### Share of As replaced by P needed to reach a target band gap in Zn2Sn2SbAs3 (C2)

For Zn2Sn2SbAs3 (C2), the question is which share of As replaced by P gives a band gap of 1.079 eV, within 0.030 eV. Calculations with HSE06, run in VASP, are used to answer it. The crystal structures were relaxed beforehand with r2SCAN, a different method from the one used for the values here. The runs were limited to 0, 33.3, 66.7, 83.3 and 100 %, and any answer has to be chosen from among these settings.

Run one is made at 33.3 %. It gives 0.690 eV. This is too low, and with only one run it is not yet clear which way to go. A second run is therefore made at 83.3 %, giving 0.967 eV.

The value came closer to the target but did not reach it, so the next run is at 100 %, further along. The result is 1.062 eV. The value is within the tolerance, which completes the search after three runs.